Finding the biaxial strain in the (0001) plane that gives TiNbCrN3 (P3m1) the wanted mean nearest-neighbour distance

The question for TiNbCrN3 (P3m1) is which biaxial strain in the (0001) plane puts its mean nearest-neighbour distance at 2.1013 Å, allowing 0.0010 Å either way. We find out with PBE calculations in VASP 6.6.1. The settings available for the runs were -3, -2, -1 and 0 %, and no others.

Our first run is at 0 %, and it comes out at 2.1160 Å. The value so far is too high. Since stretching a crystal usually moves its atoms apart, the next setting should lie on the side that corrects this, so we try -2 %, which gives 2.1011 Å. With this result inside the tolerance, we can stop the search. If we interpolate between the runs, a value of exactly 2.1013 Å would lie near -1.97 %.